The question: which of 10 crystals that contain tungsten has a longitudinal speed of sound of 6.722 km/s, within 0.070 km/s? The longitudinal speed of sound is calculated with PET-OMat-S in UPET, for one candidate at a time.

For each candidate we already have the mean atomic mass:

| candidate | mean atomic mass (u) |
|---|---|
| TaNbAl12W2 (Pmmm) | 60 |
| Ti2InW (P4/mmm) | 99 |
| TaNbW2C4 (P2/m) | 86 |
| TiWCN (R3m) | 64 |
| W4Mo3N7 (P3m1) | 80 |
| V4WCN4 (P3m1) | 46 |
| TaNb2W5 (I4/mmm) | 161 |
| NbAl6W (Cmmm) | 55 |
| ZrW2N3 (P-3m1) | 83 |
| WN (wurtzite) | 99 |

Among crystals that contain tungsten, a higher mean atomic mass mostly goes with a lower longitudinal speed of sound. We use this to choose the next candidate.

1. V4WCN4 comes first. Its longitudinal speed of sound is 8.698 km/s.
2. That is too high. So we pick a crystal with a higher mean atomic mass: Ti2InW, whose mean atomic mass is 99 u. It gives 4.913 km/s.
3. Drawing a straight line through the last two results suggests a mean atomic mass of about 74 u. Next is W4Mo3N7, which comes nearest with 80 u. It returns 6.383 km/s.
4. This is below the target. Next comes TiWCN, whose mean atomic mass is lower: 64 u. It gives 6.705 km/s.

This is the crystal we were looking for.